### Matching a target minimum direct gap within crystals that contain oxygen

The question is which of 15 crystals that contain oxygen has a minimum direct gap of 5.840 eV, within 0.200 eV. The minimum direct gap is calculated with DD-PBE0 in VASP 6.6.1, one candidate at a time. Each crystal structure was first relaxed with HSE06. The present values were calculated afterwards. Known mean atomic masses of the candidates:

| candidate | structure | mean atomic mass (u) |
|---|---|---|
| Na2CO3 | P6_3/mcm | 17.66 |
| Sr2ZrSnO6 | P4/mmm | 48.12 |
| BaO | NiAs type | 76.66 |
| ZnAlNO | Pmc2_1 | 30.59 |
| BiFeO3 | R3c | 62.56 |
| TiSnO4 | I-4m2 | 38.43 |
| GaAsO3 | R3m | 38.53 |
| CaSi2O5 | C2/c | 22.03 |
| InAsO3 | R3m | 47.55 |
| HfTiO4 | I-4m2 | 48.39 |
| SnPbO3 | I4/mcm | 74.78 |
| NbAlO4 | C2/m | 30.65 |
| KTaO3 | cubic perovskite | 53.61 |
| CuScO2 | R-3m | 35.12 |
| ZrSnPb2O6 | P4/mmm | 72.03 |

Among crystals that contain oxygen, a higher mean atomic mass mostly goes with a smaller minimum direct gap. Earlier results show this. The search uses it as a guide.

1. First, Sr2ZrSnO6 is tried. Its minimum direct gap is 5.304 eV.
2. The last result is too low. A crystal with a lower mean atomic mass is next. This is GaAsO3, with a mean atomic mass of 38.53 u. It gives 5.898 eV.

This crystal is the one sought. The search ends after two runs.